Question: which of the 13 crystals of the NiAs type has a minimum optical phonon frequency of 94 cm⁻¹, within 4 cm⁻¹? I calculate the minimum optical phonon frequency with r2SCAN in the unnamed plane-wave code, one candidate at a time.

From earlier calculations I already have the bulk modulus of each candidate:

```
candidate	bulk modulus (GPa)
MoP	226.25
ZrC	227.04
InSn	45.41
RhPb	124.04
MgTe	50.20
ScTe	67.22
SiGe	80.28
NiTe	106.18
InAs	70.10
AlP	113.85
BaO	74.52
ZrTe	98.99
AuSn	85.92
```

My choice follows earlier results for crystals of the NiAs type, in which a higher bulk modulus mostly came with a higher minimum optical phonon frequency.

The first crystal I calculate is MoP, with a minimum optical phonon frequency of 171 cm⁻¹. Since the value is too high, I pick RhPb, whose bulk modulus is lower at 124.04 GPa. Result: 105 cm⁻¹. A straight line through the last two results puts the target at a bulk modulus of about 107.01 GPa. Of the candidates left, NiTe is nearest (106.18 GPa), and it gives 94 cm⁻¹. This is the crystal sought. Search finished after three runs.